Search over strain along [001] under uniaxial stress for a chosen volume per atom of SrSe (rock salt)

The question was at which strain along [001] under uniaxial stress the volume per atom of SrSe (rock salt) would be 29.69 Å³, with a tolerance of 0.03 Å³. It was answered by runs with PBEsol in VASP. At no setting other than -0.75, 0, +0.75 and +1.5 % was a run possible.

The run at 0 % came first and gave 29.85 Å³. It was known that stretching a crystal usually gives it more volume. As the value was too high, -0.75 % was chosen next, and it gave 29.68 Å³.

The target of 29.69 Å³ was thereby met within the tolerance, and the search ended after two runs. An interpolation between the runs gave about -0.706 % as the setting for exactly 29.69 Å³.